### Candidates from crystals of space group P-3m1 that contain oxygen with a prescribed elastic constant C12

Which of 8 crystals of space group P-3m1 that contain oxygen has an elastic constant C12 of 159 GPa within 6 GPa? To answer this, candidates were calculated one after another using MACE-MPA-0 as implemented in MACE 0.3.16.

For reference, the values of formation energy obtained in earlier calculations are summarised below for all candidates.

| candidate | formation energy (eV/atom) |
|---|---|
| KAg3O2 | −0.4406 |
| HfTi2Pb3O9 | −2.5280 |
| AlGa2InO6 | −2.1218 |
| Ba3Zr2HfO9 | −3.4293 |
| Zr2GeO6 | −2.6984 |
| CsAg3O2 | −0.4977 |
| RbAg3O2 | −0.4630 |
| SrAu2SnO4 | −1.2155 |

Among crystals of space group P-3m1 that contain oxygen, a higher formation energy has in earlier results mostly gone with a lower elastic constant C12. The selection of candidates was guided accordingly. We began with RbAg3O2, obtaining an elastic constant C12 of 18 GPa. The result is under the target, so we moved to Zr2GeO6, a crystal with a lower formation energy (−2.6984 eV/atom). Its value is 162 GPa. The search thus ends with this crystal, whose value agrees with the target of 159 GPa within the tolerance.